At which strain along [1-100] under uniaxial stress does the mean nearest-neighbour distance of Ga2InN3 (P3m1) reach 1.9679 Å, within 0.0004 Å? This is answered by calculations with PBEsol in VASP. The admissible settings are -2.4, -1.2, 0, +1.2 and +2.4 %, and no values between them are computed.

The first run, at -1.2 %, gives 1.9648 Å. The current value is too low, and stretching a crystal usually moves its atoms apart. Accordingly, +1.2 % is chosen next. It gives 1.9691 Å. The last two results, joined by a straight line, meet the target at about +0.5 %. At 0 %, the available setting closest to this, the result is 1.9678 Å. This meets the target of 1.9679 Å within the tolerance. The search is complete.